Among 9 crystals that contain arsenic, a crystal with a density of 4.89 g/cm³, within 0.07 g/cm³, is sought. Each candidate is calculated in turn with PET-OMAD-S using UPET 0.3.1. Known values of mean atomic mass for all candidates are given below.

| candidate | mean atomic mass (u) |
|---|---|
| Al2Ga2SbAs3 (Pmm2) | 67.5 |
| Y4BiAs3 (Pm-3m) | 98.7 |
| B4SbAs3 (P-43m) | 48.7 |
| GaIn2AsP2 (P3m1) | 72.7 |
| B2AsN (P3m1) | 27.6 |
| Au10SbAs (R32) | 180.5 |
| LiGa2As2 (Cmmm) | 59.2 |
| Al4SbAs2P (I-4) | 51.3 |
| In4As3P (Pmm2) | 89.4 |

As a guide, earlier data on crystals that contain arsenic show that the density is mostly higher for those whose mean atomic mass is higher.

The calculation for In4As3P, chosen first, gives a density of 5.39 g/cm³. The value lies above the target, so GaIn2AsP2, whose mean atomic mass is lower at 72.7 u, is calculated next. It gives 4.92 g/cm³. This lies inside the tolerance, which identifies this crystal as the one sought.